Selecting from crystals of four elements by formation energy

Among 12 crystals of four elements, I searched for one whose formation energy is −2.13 eV/atom to within 0.10 eV/atom. Each candidate was calculated separately with PBE in VASP.

The table below gives the mean nearest-neighbour distance of each candidate, taken from earlier calculations.

```
candidate    structure  mean nearest-neighbour distance (Å)
AlGaBi2O6          R-3                                 2.04
Al2Ga3As3P2       Imm2                                 2.42
Si4GeSnC4         Imm2                                 1.99
NbSnPb2S6       P4/mmm                                 2.61
Al2Ga2Sb3As        R3m                                 2.62
Al2GaIn2Sb5        R3m                                 2.74
SrBIF4           F-43m                                 1.97
Hf2TiNbO8         C2/m                                 2.03
Hf3TaNbMn          R3m                                 2.59
Ti2FeRuO6           R3                                 1.96
Ta2NbCo12Mo       Imm2                                 2.48
InTl2SbS4        I-42m                                 2.69
```

Among crystals of four elements, earlier results indicate that a larger mean nearest-neighbour distance usually comes with a higher formation energy. This tells me which candidate to try.

1. I started with Si4GeSnC4 and obtained 0.09 eV/atom.
2. To bring the value down, I picked Ti2FeRuO6, with a smaller mean nearest-neighbour distance (1.96 Å), and got −2.07 eV/atom.

That matches the target of −2.13 eV/atom within the tolerance, so this is the crystal I was after.